### Finding the share of Se replaced by S that gives GeSe (single layer) a chosen film height

The share of Se replaced by S is adjusted until the film height of GeSe (single layer) lies within 0.01 Å of 2.40 Å. Each run uses PBEsol as implemented in GPAW. Each calculation must use one of the settings 0, 25, 50, 75 and 100 %. Settings outside this list are not available.

The first run, at 75 %, gives 2.51 Å. The value exceeds the target. A second setting, 25 %, is tried to see how the result responds. It gives 2.64 Å.

The last step went the wrong way. The next run is at 100 %, on the other side. It gives 2.40 Å. This value is within the tolerance. The search ends after three runs.

The complete set of runs is given below in the order of execution.

```
share replaced (%)  height (Å)
75                        2.51
25                        2.64
100                       2.40
```